Share of Ni replaced by Cu needed for the target mean nearest-neighbour distance of Ni (fcc)

The task is to find the share of Ni replaced by Cu giving Ni (fcc) a mean nearest-neighbour distance of 2.5282 Å, to within 0.0040 Å. Runs are done with MEAM in LAMMPS 22 Jul 2025. The available settings are limited to 0, 25, 50, 75 and 100 %.

The first result, at 75 %, is 2.5390 Å. The value is too high, but a single run cannot tell which way to move. At 50 % we get 2.5198 Å. Neither 50 % nor 75 %, adjacent among the available settings, comes within tolerance of the target, although 2.5282 Å lies between their results. The nearer one is 50 % (2.5198 Å). Interpolating linearly, the target would be reached at about 61 %.